On the choice of thickness of a hydrogen-capped film with (11-20) faces that gives SiC (wurtzite) a desired minimum direct gap

The question here is at which thickness of a hydrogen-capped film with (11-20) faces the minimum direct gap of SiC (wurtzite) reaches 3.821 eV, within 0.050 eV, and calculations with HSE06@PBE in GPAW are used to answer it. Before these calculations were made, the structures had been relaxed with a different method, PBEsol. The search is confined to the settings 4.6, 6.2, 7.7 and 9.2 Å, since these are the only ones at which a run can be made.

We begin at 7.7 Å, where the calculation gives 4.048 eV. As the result is too high and one run is not enough to tell the direction, we try 6.2 Å next, which gives 4.423 eV. As the result has moved away from the target, the search turns back to 9.2 Å, on the other side, where the result is 3.817 eV. This meets the target 3.821 eV within the tolerance, which concludes the search after three runs.

The table below summarises the full sequence of runs just described, from the first to the last.

| thickness (Å) | minimum direct gap (eV) |
|---|---|
| 7.7 | 4.048 |
| 6.2 | 4.423 |
| 9.2 | 3.817 |